The in-plane stress of Ba2TiSnO6 (Pmm2) as a function of biaxial strain in the (001) plane

At which biaxial strain in the (001) plane does the in-plane stress of Ba2TiSnO6 (Pmm2) come to 3.1 GPa, within 0.4 GPa? We answer this with calculations using PBE in the unnamed code. Only the settings -1.5, -0.75, +0.75 and +1.5 % were available for the calculations.

At +0.75 %, the first calculation gives 2.0 GPa.

The value so far is too low. Since more stretching needs more tensile stress, the next setting should lie on the side that corrects this, so we try +1.5 %, which gives 3.9 GPa. The settings +0.75 % and +1.5 % are neighbours, and the target of 3.1 GPa lies between their results, yet neither result falls within the tolerance. The closer of the two is +1.5 %, with 3.9 GPa. A straight line between the two results reaches 3.1 GPa at about +1.18 %.